Finding the biaxial strain in the (0001) plane that gives NbN (NiAs type) a target minimum optical phonon frequency

This search asks at which biaxial strain in the (0001) plane the minimum optical phonon frequency of NbN (NiAs type) reaches 165.35 cm⁻¹, within 2.00 cm⁻¹. r2SCAN calculations in VASP 6.6.1 answer it. Runs exist only at the following settings: 0, +1, +2 and +3 %.

The first run, at 0 %, gives 174.66 cm⁻¹. A value that is too high at the outermost setting leaves only one direction open. The search therefore tries +1 % next and obtains 165.33 cm⁻¹. The result is close enough to the target, and no further run is needed.